### Locating the biaxial strain in the (001) plane at which MgO (rock salt) reached the desired minimum direct gap

We sought the biaxial strain in the (001) plane at which MgO (rock salt) had a minimum direct gap of 4.3 eV, within 0.1 eV, and answered the question with PBEsol in VASP. No settings other than -2.4, -1.2, 0, +1.2 and +2.4 % could be used for the runs.

The search began at 0 %, where the value came out at 4.7 eV. As the result lay above the target and the direction was not yet known, a second run was made at +2.4 %. This gave 4.3 eV. Since the value was within the tolerance, the search concluded, having required two runs in all.